The question addressed by these PBEsol calculations in VASP 6.6.1 is at which thickness of a film with (10-10) faces the work function of CsC8 (P6/mmm) equals 4.148 eV, within a tolerance of 0.070 eV. Only the settings 4.3, 8.6, 12.9 and 17.2 Å were available for the runs.

We start at 17.2 Å, where the calculation yields 2.857 eV. The opening run sat at one end of the available settings, and the value it produced was too low. The remaining candidates all lie on one side, so 12.9 Å comes next. Its result is 2.873 eV.

The direction was correct, but the step fell short. Continuing to 4.3 Å gives 4.187 eV. The value is close enough to the target, and the search ends after three runs.